Among 12 crystals that contain antimony we look for a crystal whose effective hole mass is 0.10 mₑ to within 0.02 mₑ. Each candidate is calculated separately with r2SCAN, using GPAW. Values of band gap, known from earlier calculations, are as follows for each candidate.

| candidate | structure | band gap (eV) |
|---|---|---|
| Al3SbAsP | Cm | 1.049 |
| Al6SbAs4P | C222 | 1.546 |
| Zn2SiGeSb4 | Pc | 0.323 |
| Al4GaSb4As | Cm | 1.150 |
| TiCoSb | half-Heusler | 1.212 |
| Li6BiSb | P4/mmm | 0.771 |
| AgSbS2 | C2/c | 1.579 |
| Al3GaSbAs3 | Amm2 | 0.555 |
| ScNiSb | half-Heusler | 0.363 |
| Al3GaSb2As2 | Amm2 | 0.821 |
| Al3GaIn2SbAs5 | Cm | 1.035 |
| AlGa2SbAs2 | Cm | 1.054 |

For crystals that contain antimony, earlier results indicate that a larger band gap mostly goes with a larger effective hole mass. The search uses this relation.

1. For Al3SbAsP, chosen first, the result is 0.27 mₑ.
2. The result is above the target. The next candidate should have a smaller band gap, and Li6BiSb (band gap 0.771 eV) gives 0.27 mₑ.
3. Since the value exceeds the target, we turn to a crystal with a smaller band gap, ScNiSb (0.363 eV). Its result is 0.31 mₑ.
4. The rule of thumb fails for ScNiSb, whose result moved away from the target. The band gap is a guide, not a complete description, and further candidates are needed. Since the value exceeds the target, we turn to a crystal with a smaller band gap, Zn2SiGeSb4 (0.323 eV). Its result is 0.11 mₑ.

Its result lies within the tolerance, so this is the crystal that was looked for.